At which biaxial strain in the (100) plane does the band gap of Cd4HgSe5 (I-4m2) equal 0.536 eV, within 0.010 eV? r2SCAN+rVV10 calculations in VASP 6.6.1 are used to answer this. The geometries were taken from earlier relaxations with r2SCAN. Runs are available at 0, +1, +2 and +3 % and at no intermediate or further settings.

At 0 %, the first calculation gives 0.577 eV. With the first run at the edge of the range giving too high a value, the search could only move in one direction. +2 % was therefore used next and gave 0.424 eV. The straight line through the two most recent results crosses the target at about +0.5 %. At +1 %, the nearest setting available, the result is 0.502 eV. The search ends without a setting that fits. Between 0 % and +1 %, two neighbouring settings, the result passes 0.536 eV, yet neither is close enough. The best is +1 % at 0.502 eV. Interpolating linearly gives about +0.5 % for the target.

All runs described above are summarised in the following table in chronological order.

```
strain (%),band gap (eV)
0,0.577
2,0.424
1,0.502
```